This entry identifies which of 11 crystals of three elements has a band gap of 4.69 eV, within 0.10 eV. It calculates the band gap for one candidate at a time with HSE06+D3 in VASP. The table below gives the known mean atomic mass for all candidates.

```json
[
  {"candidate": "YSiTe3", "structure": "P-31m", "mean atomic mass (u)": 100.0},
  {"candidate": "P8Se11S", "structure": "P1", "mean atomic mass (u)": 57.4},
  {"candidate": "FeC5O5", "structure": "C2/c", "mean atomic mass (u)": 17.8},
  {"candidate": "Te6H2C7", "structure": "P-1", "mean atomic mass (u)": 56.8},
  {"candidate": "GaHgCl4", "structure": "P-1", "mean atomic mass (u)": 68.7},
  {"candidate": "Zr2PtS6", "structure": "P-31m", "mean atomic mass (u)": 63.3},
  {"candidate": "Bi2TeS2", "structure": "R-3m", "mean atomic mass (u)": 121.9},
  {"candidate": "H27C17S", "structure": "P-1", "mean atomic mass (u)": 5.9},
  {"candidate": "HgH6C2", "structure": "P2_1/c", "mean atomic mass (u)": 25.6},
  {"candidate": "Ga2SeS", "structure": "Cm", "mean atomic mass (u)": 62.6},
  {"candidate": "AgCN", "structure": "R3m", "mean atomic mass (u)": 44.6}
]
```

For crystals of three elements, earlier results link a higher mean atomic mass to a smaller band gap in most cases. The choice of the next candidate follows this trend. The first result, for YSiTe3, is 1.52 eV. Since the value lies below the target, the search picks HgH6C2, whose mean atomic mass of 25.6 u is lower. It gives 5.34 eV. A straight line through the last two results reaches the target at a mean atomic mass near 38.3 u. Nearest among those left is AgCN (44.6 u), with a result of 4.69 eV. This crystal is the one the search looks for, so the search stops here.